### SrCu2O2 (I4_1/amd): locating a target density as a function of biaxial strain in the (001) plane

A target density of 5.66 g/cm³ for SrCu2O2 (I4_1/amd), within 0.01 g/cm³, is approached by varying the biaxial strain in the (001) plane, with each run computed using r2SCAN in VASP. Only the settings -1, 0, +1 and +2 % were accessible to the calculations.

The search is started at 0 %, where 5.59 g/cm³ is obtained.

The value obtained so far was too low. Since stretching a crystal usually lowers its density, the search was moved to −1 %, where 5.66 g/cm³ was obtained. This result is within the tolerance, so the search was concluded.